We want to find the share of Se replaced by S at which Sb2Se3 (Pnma) has a band gap of 0.77 eV, give or take 0.02 eV. The runs use PBE+D3(BJ) in Quantum ESPRESSO. We can run the calculation at 0, 33.3, 66.7, 91.7 and 100 %, and at no other setting.

The search begins at 100 %, with a result of 1.20 eV.
Because the first run already sat at the end of the range and came out too high, every remaining setting lies on one side of it. We therefore continued with 66.7 % and obtained 0.94 eV.
The last two points, joined by a straight line, suggest about 44.9 %. We take the nearest available setting, 33.3 %, which gives 0.90 eV.
The last step went the right way but not far enough, so we go on to 0 %. It gives 0.77 eV.
The result lies within the tolerance, which completes the search after four runs.